## A search of crystals that contain magnesium for a specified elastic constant C33

Which of 12 crystals that contain magnesium has an elastic constant C33 of 93.49 GPa, within 7.00 GPa? We calculated the elastic constant C33 with MACE-MPA-0 in MACE, one candidate at a time. Earlier calculations provide the formation energy for all candidates, as summarised below.

```
candidate    structure  formation energy (eV/atom)
Mg3ZnGe2O8        R-3m                     -2.2761
Mg6TeSe4S         P3m1                     -1.2123
Mg5ZnO6         P4/mmm                     -2.6008
MgSnP           P4/nmm                     -0.2568
Mg4PbSb2P2      P4/mmm                     -0.2397
Na2MgSi2O6         R-3                     -2.4600
MgCdO2           P-4m2                     -1.9298
MgTiO3             R3c                     -3.0917
Mg2ZnCdAgAu      P-6m2                     -0.2256
MgZn2Cd3O6        P31m                     -1.5161
BaMgSO             R3m                     -1.9155
MgTiNi2Bi2         R3m                     -0.2398
```

Among crystals that contain magnesium, a higher formation energy has mostly been found together with a lower elastic constant C33 in earlier results, and the selection of candidates was guided accordingly. The calculation for Mg3ZnGe2O8, taken first, gives 288.01 GPa. The value lies above the target. The next candidate, Mg4PbSb2P2, has a higher formation energy of -0.2397 eV/atom and gives 51.61 GPa. A straight line through the two most recent results meets the target at a formation energy near -0.6005 eV/atom. The nearest remaining candidate, MgSnP with -0.2568 eV/atom, gives 87.24 GPa. As this value matches the target within the tolerance, the search ends with this crystal, after three runs in total.